Effect of pressure on the volume per atom of HfTi2MoN4 (P3m1)

Goal: find the pressure at which HfTi2MoN4 (P3m1) has a volume per atom of 10.267 Å³, within 0.010 Å³. We use PBE calculations in GPAW 26.7.0. Values are available at 0, 1.5, 3, 4.5 and 6 GPa. Other settings have no entries.

We start at 1.5 GPa. This gives 10.216 Å³. The last value was too low. It is known that pressure lowers the volume per atom. The next run therefore uses 0 GPa, and the result is 10.270 Å³. This matches the target of 10.267 Å³ within the tolerance. The search stops after two runs. By interpolation between the runs, the value 10.267 Å³ lies at about 0.08 GPa.